### Tuning the volume per atom of Ti2MnNiO6 (R3) by biaxial strain in the (10-10) plane

Here we look for the biaxial strain in the (10-10) plane at which the volume per atom of Ti2MnNiO6 (R3) equals 10.101 Å³, within 0.020 Å³, based on r2SCAN calculations in the unnamed plane-wave code. Runs are available only at the following settings: -3, -2, -1 and 0 %.

The first run, at 0 %, gives 10.339 Å³. At this point the value is too high. We know that stretching a crystal usually gives it more volume. Following that, the next choice is -1 %, and the result is 10.224 Å³.

From a straight line through the two latest results, the target should be reached at roughly -2.1 %. At -2 %, the nearest setting available, the result is 10.112 Å³. This is close enough to 10.101 Å³, so no further runs are needed.